This search concerns Ge2SnO6 (C2). We want its density to come to 4.460 g/cm³, within 0.010 g/cm³, by choosing the biaxial strain in the (010) plane. Each setting is calculated with PBEsol in Quantum ESPRESSO 7.5. The runs are limited to -2, -1, 0, +1 and +2 %.

We begin with 0 %. This gives 4.524 g/cm³. The result so far is too high. We know that stretching a crystal usually lowers its density. So the next run uses +2 %. It gives 4.404 g/cm³. A linear estimate from the last two runs points to about +1.1 %. We take the nearest setting, +1 %. The result is 4.464 g/cm³. This value is close enough to the target. No further runs are needed.